Among 13 crystals of four elements, a crystal with an effective hole mass of 0.53 mₑ, within 0.07 mₑ, is sought. Candidates are calculated one after the other with r2SCAN in VASP. The crystal structures had been relaxed with PBEsol before these calculations were made. The following table lists the band gap of the candidates, taken from earlier calculations.

| candidate | structure | band gap (eV) |
|---|---|---|
| AlGaIn2O6 | P-6m2 | 2.5 |
| YSc3Ga3N7 | R3m | 1.1 |
| Al3Ga4InSb8 | P1 | 0.5 |
| Hf2SiGeO8 | P-1 | 3.5 |
| Mg3Cd3SeS5 | P3m1 | 2.2 |
| Al4Ga4SbP7 | Pm | 0.8 |
| SrHf2PbSe6 | Amm2 | 0.8 |
| GePbB2O6 | R-3 | 4.3 |
| Cs2ScInH6 | Fm-3m | 1.4 |
| KInBrCl | P4mm | 3.0 |
| MgZn2Se2S | Cmc2_1 | 2.7 |
| CaMg2BiAs | P3m1 | 1.1 |
| Si2GeSnO8 | C2 | 4.1 |

For crystals of four elements, it is known from earlier results that a larger band gap mostly goes with a larger effective hole mass. Candidates are chosen with this in mind.

1. A first calculation was made for KInBrCl, giving 1.14 mₑ.
2. That is too high, so the next candidate should have a smaller band gap: Mg3Cd3SeS5, with a band gap of 2.2 eV. It gives 0.61 mₑ.
3. The last result lies above the target, which points to a crystal with a smaller band gap. Cs2ScInH6, at 1.4 eV, produces 0.57 mₑ.

With this result, the crystal sought is identified, and the search is stopped.